Selecting a crystal from crystals that contain silicon by its mean nearest-neighbour distance

The task is to find, among 11 crystals that contain silicon, one with a mean nearest-neighbour distance of 2.39 Å to within 0.01 Å. I run SCAN in VASP 6.6.1 for one candidate after another.

The table below lists the mean atomic mass of each candidate, which is already known.

| candidate | structure | mean atomic mass (u) |
|---|---|---|
| SiSn | I-4m2 | 73 |
| BaNa2SiSe4 | I-42m | 66 |
| SiGe2Sn | I-42d | 73 |
| Si5Ge2C3 | P3m1 | 32 |
| ZrTaSi2 | R-3m | 82 |
| LiSi | Immm | 18 |
| Si3Pb | R3m | 73 |
| ZrNbRu2Si2 | Pm | 74 |
| Si7Ge | P-43m | 34 |
| Si3Sn2Pb3 | R3m | 118 |
| Si7Sn | P-4m2 | 39 |

Among crystals that contain silicon, a higher mean atomic mass has mostly gone with a larger mean nearest-neighbour distance in earlier results, and this guides my choice. I start with SiGe2Sn, which gives 2.47 Å. The result is above the target. Next is BaNa2SiSe4, with a lower mean atomic mass of 66 u, which gives 2.55 Å. With BaNa2SiSe4 the result went the wrong way, which shows that the mean atomic mass is not the only factor. I carry on. To bring the result down, Si7Sn is calculated next, with a lower mean atomic mass of 39 u. It gives 2.39 Å. This crystal meets the target, and I end the search.